Tuning the density of Au2P3 (C2/m) by strain along [001] under uniaxial stress

The question is which strain along [001] under uniaxial stress gives Au2P3 (C2/m) a density of 8.72 g/cm³, within 0.01 g/cm³. Runs at several settings with PBEsol in VASP answer it. For reference, the available settings are 0, +1.5, +3 and +4.5 %, and no others.

A first run is made at +4.5 %. The result is 8.59 g/cm³. The value so far is too low. Since stretching a crystal usually lowers its density, the next run moves to +3 %, which gives 8.63 g/cm³. From the last two runs, a linear estimate gives roughly -0.4 %. The next run is at 0 %, the nearest available setting, with a result of 8.71 g/cm³. This lies within the tolerance, so the search ends after three runs.